## Setting the maximum atomic spin moment of Al2CoAg (P4/mmm) by way of the biaxial strain in the (001) plane

We look for the biaxial strain in the (001) plane that brings the maximum atomic spin moment of Al2CoAg (P4/mmm) to 0.488 μB (tolerance 0.006 μB), calculating with PBEsol in Quantum ESPRESSO. Only a fixed set of settings can be run here: -3, -2, -1 and 0 %.

At 0 %, the result is 0.525 μB.

Too high on the first run, at the edge of the range. Only one direction is left to search. With -1 %, the result is 0.484 μB. Close enough to the target of 0.488 μB. The search ends after two runs.